This search seeks the biaxial strain in the (001) plane for which Si5Sn (P2_1/m) has a band gap of 0.227 eV, with a tolerance of 0.007 eV. Each run is a WC calculation performed in SIESTA. The geometries were taken from an earlier relaxation with r2SCAN. Calculations are available only at the following settings: -2, 0, +1 and +2 %.

Starting at 0 %, one obtains 0.152 eV. The value is too low. Since one run alone does not indicate the direction, a further calculation is performed at +1 %. It yields 0.232 eV. This is within the tolerance around the target, and no further runs are needed. The search required two runs in total. Interpolating between the calculated points, the setting for exactly 0.227 eV is estimated at about +0.94 %.